## TiAl (WC type): setting the maximum zone-centre phonon frequency without LO shift through the choice of biaxial strain in the (11-20) plane

Which biaxial strain in the (11-20) plane brings the maximum zone-centre phonon frequency without LO shift of TiAl (WC type) to 268.95 cm⁻¹, within 1.00 cm⁻¹? Calculations with EAM in LAMMPS 22 Jul 2025 can answer this. No settings other than -1.6, -0.8, 0 and +0.8 % can be used for the runs.

At 0 %, the calculation gives 278.14 cm⁻¹.

Because the result is too high and the trend is not yet known, I ran a second calculation at +0.8 %. The result was 269.24 cm⁻¹. The result is within the tolerance, which ends the search after two runs.